## Finding the biaxial strain in the (110) plane that sets the band gap of ZnSnP2 (I-42d)

For ZnSnP2 (I-42d) we seek the biaxial strain in the (110) plane that brings its band gap to 1.77 eV, allowing a tolerance of 0.03 eV. The calculations are run with LAK in VASP. All geometries were taken from earlier relaxations with HSE06. We are restricted to the settings 0, +1, +2 and +3 %, since runs are possible at these and at no others.

A first calculation at +2 % yields 1.43 eV. This is too low, and a single run cannot tell us which way to go, so a second run is made at +1 %. It gives 1.61 eV. From a linear estimate, about +0.1 % should hit the target. The closest available setting is 0 %, and its result is 1.77 eV. That result is close enough to the target of 1.77 eV, and the search ends after three runs.